## Searching among crystals of three elements for a wanted refractive index

Among 16 crystals of three elements, one with a refractive index of 1.62 is wanted. Results within 0.04 count as a match. The refractive index comes from AM05 calculations in VASP, done for one candidate after another. The table below lists the band gap of each candidate. These values come from earlier calculations.

```
candidate,band gap (eV)
Be4SO3 (P-43m),2.46
Sr2SiO4 (I4/mmm),4.21
Rb2PdC2 (P-3m1),1.53
Be4Se3O (P-43m),1.51
Be4S3O (P-43m),2.40
TiPdGe (half-Heusler),0.71
TiSiO4 (F-43m),4.05
LiAgF2 (P3m1),1.68
SrCaO2 (P4/mmm),3.26
SrSiO3 (cubic perovskite),2.90
LaGaO3 (R-3c),3.71
LiAgF2 (P6_3/mmc),1.68
B3PN2 (I-4m2),1.09
Mg3ZnTe4 (P-43m),1.89
AlAgS2 (P3m1),1.84
HfGeO4 (I-4m2),2.98
```

Among crystals of three elements, a larger band gap mostly goes with a lower refractive index. This is known from earlier results. It helps us choose the next candidate.

1. The first crystal to be calculated is LiAgF2 (P6_3/mmc). It gives 1.87.
2. The last result is above the target. So I looked for a larger band gap. Mg3ZnTe4 has a band gap of 1.89 eV and gives 2.49.
3. For Mg3ZnTe4, the value went further from the target. This does not fit the rule of thumb. The band gap alone does not decide the result. I continued the search. Since the value is too high, the search moves to a larger band gap. The next candidate is HfGeO4, with 2.98 eV. It gives 2.05.
4. Following a linear estimate, the target should lie at a band gap of about 4.05 eV. No remaining crystal is closer to this than TiSiO4, at 4.05 eV. Its result is 1.61.

The target of 1.62 is met within the tolerance. The search over crystals took four runs.